**Finding the biaxial strain in the (0001) plane that gives GeSnTe2 (R-3m) a chosen volume per atom**

We want to find the biaxial strain in the (0001) plane at which GeSnTe2 (R-3m) has a volume per atom of 29.917 Å³, give or take 0.040 Å³. To get there we run r2SCAN calculations in VASP 6.6.1. Keep in mind that runs are possible only at -0.8, 0, +0.8 and +1.6 %, and at no other setting.

At 0 %, our first calculation comes out at 29.380 Å³. The result is too low. It helps to recall that stretching a crystal usually gives it more volume. Following that, we try +0.8 %, which gives 29.657 Å³.

A straight line through the two most recent points crosses the target at about +1.55 %. Running at the nearest setting, +1.6 %, gives 29.931 Å³. That falls within the tolerance, so we are done.